Target: a lattice parameter c of 5.8422 Å for CdZnS2 (P-4m2), within 0.0100 Å. The share of S replaced by Se is varied, and each run is calculated with PBEsol in GPAW. Runs can be made at 0, 25, 50, 75 and 100 % and at no other settings.

A first run at 100 % gives 5.9069 Å.

With the value of the first run too high at the extreme setting, the search can proceed in one direction only. It continues with 75 %, giving 5.8390 Å. This is within tolerance of the target, 5.8422 Å, and the search ends after two runs.